Which of the crystals of space group Imm2 that contain oxygen has the wanted density

The target was a density of 7.849 g/cm³, within 0.100 g/cm³. The candidates were 11 crystals of space group Imm2 that contain oxygen. I calculated one at a time, with PBE in the unnamed plane-wave code.

The mean atomic mass is already known for every candidate. Here it is:

```
candidate    mean atomic mass (u)
SrRu2PbO6                   59.30
LaYAl2O6                    37.78
Li4Ag4S3O                   47.62
ZnCd2O3                     56.37
MgZn2O3                     33.84
LuGaO3                      58.54
Si3GeSn4O16                 36.99
BaTi2PbO6                   53.63
Zn3Cd2O5                    50.10
Hf2SiSnO8                   52.65
K2TaNbO6                    44.80
```

I chose by mean atomic mass. In earlier results for crystals of space group Imm2 that contain oxygen, crystals with a higher mean atomic mass mostly have a higher density.

K2TaNbO6 came first, with a result of 5.618 g/cm³.

The result was below the target. So I went to a higher mean atomic mass and chose SrRu2PbO6 (59.30 u). That gave 7.854 g/cm³.

That matches 7.849 g/cm³ within the tolerance. This is the one. It took two runs.